Finding the biaxial strain in the (0001) plane that gives SiSe2 (P3_121) a chosen volume per atom

We seek the biaxial strain in the (0001) plane at which SiSe2 (P3_121) has a volume per atom of 24.119 Å³, to within 0.040 Å³. The answer comes from PET-OMat-S+D3(BJ) calculations run in UPET. Runs can be carried out at -1, -0.5, 0, +0.5 and +1 %, and at no other setting.

The search begins at 0 %, which yields 24.500 Å³.

Because stretching a crystal usually gives it more volume, the search can respond to a value that is too high in a definite way. It continues with -0.5 %. That run gives 24.308 Å³.

A linear estimate from the last two results points to about -0.99 %. The closest setting that can be used is -1 %. It yields 24.094 Å³.

This meets the target of 24.119 Å³ within the tolerance. Three runs were needed in total.